Which of 14 crystals that contain silicon has a mean nearest-neighbour distance of 2.53 Å, within 0.03 Å? The mean nearest-neighbour distance is calculated with PET-OMAD-S in UPET, one candidate at a time.

The following table gives the known mean atomic mass of every candidate.

| candidate | structure | mean atomic mass (u) |
|---|---|---|
| Ni2SiGe | P2_1/m | 54.53 |
| SnSiO4 | P-42_1m | 35.13 |
| SiGe3 | R-3m | 61.49 |
| SiPb2C | P-4m2 | 113.62 |
| Zr3HfSi4Se2S2 | I4mm | 65.55 |
| TaW2Si6 | Fmmm | 79.68 |
| TaVSi2 | Pmmm | 72.02 |
| PtSi | Pmma | 111.58 |
| ZrTiMo2Si4 | Pmm2 | 55.42 |
| Si5C3 | P-43m | 22.06 |
| SiGe2SnN4 | I-4 | 43.51 |
| Ti7TaSiC3 | Cm | 48.34 |
| NbAgSi2 | P4/nmm | 64.24 |
| Si3C5 | P3m1 | 18.04 |

To choose among the candidates, we use what earlier results for crystals that contain silicon show: a higher mean atomic mass mostly comes with a larger mean nearest-neighbour distance.

The first candidate is TaW2Si6, with a mean nearest-neighbour distance of 2.62 Å. That is too high, so the next candidate has a lower mean atomic mass: TaVSi2, with 72.02 u. It gives 2.54 Å. That is within the tolerance of the target, and this crystal is the one we wanted.